The search covers 16 crystals of space group Pmmm, and ends when a candidate with a volume per atom of 24.8 Å³, within 0.8 Å³, is found. Each PBE calculation is done in VASP. The candidates are listed below with their mean atomic mass, which is already known.

| candidate | mean atomic mass (u) |
|---|---|
| Y5AlN6 | 46 |
| RbYP | 68 |
| CaS3 | 34 |
| Mg5Te3 | 63 |
| ZrTi3C4 | 35 |
| CaAs2 | 63 |
| GaSb3 | 109 |
| Zr3TiC4 | 46 |
| ScAl5N6 | 22 |
| SiB5 | 14 |
| Se | 79 |
| BP | 21 |
| Ru | 101 |
| Al5Cu3 | 41 |
| SnBiO2 | 90 |
| Sn2Bi3O3 | 114 |

Candidates are picked using a trend seen in earlier results for crystals of space group Pmmm, where a higher mean atomic mass mostly goes with a larger volume per atom. First, SiB5 is calculated: 9.8 Å³. Since this lies below the target, the next candidate is CaAs2, with a higher mean atomic mass of 63 u. It gives 25.3 Å³. That matches the target of 24.8 Å³, and the search stops after two runs.